In this exercise, we look for the biaxial strain in the (0001) plane at which Rb4PdPtF12 (R-3m) has a mean nearest-neighbour distance of 2.1979 Å, to within 0.0008 Å. The calculations use PET-OMat-S in UPET 0.3.1. The available runs cover -2.4, -1.6, -0.8 and 0 %, and no other settings.

The first run, at 0 %, gives 2.2126 Å.

So far the value is too high. Since stretching a crystal usually moves its atoms apart, the next run uses −0.8 %, which gives 2.2087 Å.

Fitting a straight line through the last two runs gives about −3.02 % for the target. The next run is therefore at −2.4 %, the nearest available setting, and gives 2.1976 Å.

That meets the target of 2.1979 Å within the tolerance, and the search ends.